Searching crystals that contain manganese for a chosen maximum atomic spin moment

Which of 13 crystals that contain manganese has a maximum atomic spin moment of 3.75 μB, within 0.06 μB? The maximum atomic spin moment is calculated with vdW-DF2 in SIESTA 5.4.2, one candidate at a time. The structures come from an earlier relaxation with PBEsol. For each candidate, the density of states near the Fermi level is already known from previous calculations. The table lists these values.

<table>
<tr><th>candidate</th><th>structure</th><th>DOS within 0.2 eV of the Fermi level (states/eV per atom)</th></tr>
<tr><td>Mn2CoPd</td><td>P4/mmm</td><td>0.46</td></tr>
<tr><td>MnFe2Ni5Pt2</td><td>P4mm</td><td>1.18</td></tr>
<tr><td>MnFe3NiPt</td><td>Pm</td><td>1.17</td></tr>
<tr><td>MnAuSb</td><td>P4/nmm</td><td>0.49</td></tr>
<tr><td>MnSb</td><td>NiAs type</td><td>0.73</td></tr>
<tr><td>MnFeNiPt</td><td>Pmmm</td><td>1.18</td></tr>
<tr><td>BaMn2Sn2</td><td>I4/mmm</td><td>0.37</td></tr>
<tr><td>MnFe2NiPt2</td><td>P4/mmm</td><td>0.80</td></tr>
<tr><td>Mn3Ga</td><td>Pm-3n</td><td>1.41</td></tr>
<tr><td>MnCoNiPt</td><td>Pmmm</td><td>1.23</td></tr>
<tr><td>MnNi</td><td>CsCl type</td><td>0.75</td></tr>
<tr><td>Ti2MnCrO6</td><td>R3</td><td>0.34</td></tr>
<tr><td>Ti2MnFeO6</td><td>R3</td><td>0.36</td></tr>
</table>

Among crystals that contain manganese, a higher density of states near the Fermi level mostly goes with a smaller maximum atomic spin moment, according to earlier results. The search uses this as a guide.

1. Ti2MnCrO6 is calculated first. The result is 4.15 μB.
2. That is too high, so the next candidate has a higher density of states near the Fermi level: MnAuSb, with 0.49 states/eV per atom. It gives 3.60 μB.
3. By a linear estimate from the last two results, the target lies near a density of states near the Fermi level of 0.45 states/eV per atom. The closest candidate left is Mn2CoPd (0.46 states/eV per atom). It gives 3.57 μB.
4. For Mn2CoPd the value went the wrong way, contrary to the rule of thumb. The density of states near the Fermi level alone does not decide the outcome, and the search continues. Since the value is too low, BaMn2Sn2 is chosen next for its lower density of states near the Fermi level, 0.37 states/eV per atom. It gives 3.79 μB.

This crystal is the one that was looked for, and the search ends after four runs.